The question is at which share of Ga replaced by In the formation energy of AlGa4As4P (Imm2) reaches −0.4338 eV/atom, within 0.0040 eV/atom. We answer it with r2SCAN calculations in VASP. Keep in mind that the calculations are available at 0, 25, 50, 75 and 100 % and at no other settings.

We start at 50 %. This gives −0.4577 eV/atom. The value is below the target. With only one point we cannot tell the direction, so we try 75 %, which gives −0.4430 eV/atom. A linear estimate from the last two runs puts the target near 91 %. We run at 100 %, the closest available setting, and get −0.4310 eV/atom. This falls inside the tolerance, so no further runs are needed. In total the search took three runs.

The table below lists all runs described above, in the order in which they were made.

```
share replaced (%)  formation energy (eV/atom)
50                                     −0.4577
75                                     −0.4430
100                                    −0.4310
```